We want the strain along the line at right angles to a shortest lattice vector under uniaxial stress at which PbBi2Se4 (single layer) has an electron affinity of 5.20 eV, within 0.01 eV. To find it, runs are made with WC in SIESTA. A run may be requested at 0, +1, +2 and +3 %, but not at any other setting.

Starting at 0 %, we obtain 5.10 eV. With the first run already at an end of the range and its value too low, there was just one direction left to go. Moving that way to +2 % gave 5.21 eV. The value lies inside the tolerance, so the search finishes with two runs.